Matching a target electron affinity within films with (111) faces that contain chlorine

This search covered 8 films with (111) faces that contain chlorine and sought an electron affinity of 5.50 eV, within 0.08 eV. Each candidate was calculated individually with r2SCAN using GPAW. Prior calculations supplied the band gap for the candidates, which is tabulated as follows.

```
candidate      crystal structure                    film  band gap (eV)
Ca3Cl2F4(111)                  –  9 Å, Cl at the surface          6.104
BaCl2(111)              fluorite                  16.7 Å          6.051
CaCl2(111)              fluorite                   7.6 Å          5.850
Cs2TeCl6(111)              Fm-3m                  12.1 Å          2.968
Cs2SnCl6(111)              Fm-3m                   6.0 Å          3.519
Rb2SnCl6(111)              Fm-3m                  11.7 Å          3.263
Rb2TeCl6(111)              Fm-3m                  18.3 Å          2.822
Rb2PdCl6(111)              Fm-3m                  17.1 Å          1.560
```

Previous results on films with (111) faces that contain chlorine showed the band gap and the electron affinity mostly moving in opposite directions, those with a larger band gap having a smaller electron affinity. This guided the search.

The calculation for CaCl2(111), the first candidate, yielded 1.88 eV. As the result was too low, Rb2PdCl6(111) followed, with a smaller band gap of 1.560 eV. It gave 5.46 eV. The result met the target of 5.50 eV within the tolerance, and this crystal was taken as the one sought.